Screening films with (11-20) faces for a target electron affinity

The task here is to pick out, from 13 films with (11-20) faces, one with an electron affinity of 4.00 eV to within 0.05 eV. The electron affinity is calculated one crystal after another, using PBE+D3(BJ) in VASP. These runs start from structures that r2SCAN had already relaxed. We already have the band gap for all candidates from earlier calculations:

| candidate | crystal structure | film | band gap (eV) |
|---|---|---|---|
| Al4GaSb5(11-20) | R3m | 8.7 Å | 0.755 |
| Ga2BAs3(11-20) | P3m1 | 3.9 Å | 1.664 |
| AlGaInAs3(11-20) | P3m1 | 6.2 Å | 0.447 |
| GaInAs2(11-20) | R3m | 8.3 Å | 1.029 |
| Al4Sb3As(11-20) | R3m | 6.4 Å | 0.173 |
| GaAs(11-20) | wurtzite | 10.2 Å | 1.258 |
| In5Sb2P3(11-20) | R3m | 6.5 Å | 0.544 |
| KSrCO3F(11-20) | P-6m2 | 13.1 Å | 3.620 |
| Hg3TeS2(11-20) | P3m1 | 4.4 Å | 1.268 |
| InN(11-20) | wurtzite | 5.4 Å | 0.356 |
| AlGa2InSb4(11-20) | R3m | 11.0 Å | 0.589 |
| AlInSbP(11-20) | R3m | 4.3 Å | 1.683 |
| MgZnSe2(11-20) | P3m1 | 10.4 Å | 2.304 |

Guide for the choice: in earlier results for films with (11-20) faces, those with a larger band gap mostly have a smaller electron affinity.

Candidate 1 is InN(11-20), with an electron affinity of 4.78 eV. The result is above the target, so the next candidate should have a larger band gap. GaAs(11-20) has 1.258 eV and comes out at 3.83 eV. The last two results, joined by a straight line, point to a band gap of about 1.097 eV. Among the candidates left, GaInAs2(11-20) is nearest, with 1.029 eV, and gives 3.91 eV. A straight line through the last two results puts the target at a band gap of about 0.771 eV. Among the remaining candidates, Al4GaSb5(11-20) comes nearest, at 0.755 eV. It gives 4.04 eV. This crystal fits the target of 4.00 eV. The search ends here.